Which of 12 phosphorus-doped crystals that contain sulfur has a substitution energy of 1.14 eV, within 0.05 eV? We calculate the substitution energy with MACE-MPA-0 in MACE, one candidate at a time.

From earlier calculations, each candidate has a known distance to the site's neighbours. The table collects them.

| candidate | crystal structure | defect | mean distance to neighbours (Å) |
|---|---|---|---|
| Ca2ZrHfS6 | R3 | P-doped, cell of 30 atoms | 2.744 |
| ZrSeS | Imma | P-doped, cell of 24 atoms | 2.582 |
| Zn5HgSeS5 | P3m1 | P-doped, cell of 48 atoms | 2.313 |
| Cd2HgTeS2 | P3m1 | P-doped, cell of 24 atoms | 2.515 |
| Al2CdS4 | spinel | P-doped, cell of 28 atoms | 2.387 |
| Cd3Hg3Se4S2 | P3m1 | P-doped, cell of 36 atoms | 2.463 |
| CaZrS3 | Pnma | P-doped, cell of 40 atoms | 2.555 |
| CdHgS2 | Pna2_1 | P-doped, cell of 32 atoms | 2.481 |
| OsS2 | Pa-3 | P-doped, cell of 48 atoms | 2.350 |
| CaS | zinc blende | P-doped, cell of 32 atoms | 2.735 |
| Zn5TeSe2S2 | Imm2 | P-doped, cell of 30 atoms | 2.314 |
| ZnCd6Se3S4 | R3m | P-doped, cell of 42 atoms | 2.504 |

Earlier results for phosphorus-doped crystals that contain sulfur link the two properties: a larger distance to the site's neighbours mostly comes with a higher substitution energy. This holds for phosphorus-doped crystals that contain sulfur, and we use it to guide the choice. Our first calculation is for P-doped ZrSeS. It gives 1.72 eV. The result is too high. We move to a smaller distance to the site's neighbours and take P-doped Cd3Hg3Se4S2 (2.463 Å). It gives 0.94 eV. From the last two results, a straight line points to a distance to the site's neighbours of roughly 2.494 Å. We take P-doped ZnCd6Se3S4, with 2.504 Å, as the closest. It gives 1.32 eV. The linear estimate from the last two results is a distance to the site's neighbours of about 2.485 Å. P-doped CdHgS2, at 2.481 Å, is the nearest one left. Its result is 1.13 eV. This is the crystal we were looking for.